**Candidates from crystals of space group I-4 that contain oxygen with a required formation energy**

Which of 11 crystals of space group I-4 that contain oxygen has a formation energy of -1.8220 eV/atom, within 0.0800 eV/atom? To find out, we calculate the formation energy of one candidate after another with r2SCAN in VASP. The table below gives the mean nearest-neighbour distance of the candidates, as obtained in earlier calculations.

| candidate | mean nearest-neighbour distance (Å) |
|---|---|
| LiLaZrHfO6 | 2.152 |
| BAsO4 | 1.508 |
| HfZn4SiO8 | 1.832 |
| GeCO4 | 1.454 |
| YHf2TaO8 | 1.997 |
| BaZrHfSnO6 | 2.205 |
| LaHf2TaO8 | 2.006 |
| CsLiTeO4 | 2.019 |
| KLaZrHfO6 | 2.184 |
| NaLaZrHfO6 | 2.163 |
| LuV2BiO8 | 1.836 |

Among crystals of space group I-4 that contain oxygen, a larger mean nearest-neighbour distance has mostly gone together with a lower formation energy in earlier results. The search uses this as a guide.

The search begins with LiLaZrHfO6. Its calculated formation energy is -3.5111 eV/atom.

This is too low, so a crystal with a smaller mean nearest-neighbour distance is next: BAsO4, whose mean nearest-neighbour distance is 1.508 Å. It gives -1.8499 eV/atom.

The search is complete after two runs, with this crystal as the result.